We look for the biaxial strain in the (0001) plane that brings the strain normal to the plane of NaCoO2 (R-3m) to 0.61 % (tolerance 0.10 %), using PET-MAD-S 1.6+D3(BJ) in UPET. Runs are possible only at -2, -1, +1 and +2 %.

At -2 %, the first result is 1.12 %. Because a crystal that is stretched in a plane usually gets thinner across it, a value that is too high calls for a step toward +1 %. That run yields -0.55 %. The linear estimate from the last two runs is about -1.1 %. We run at -1 %, the closest available setting, and get 0.56 %. With this result inside the tolerance, the search ends. It takes three runs in all.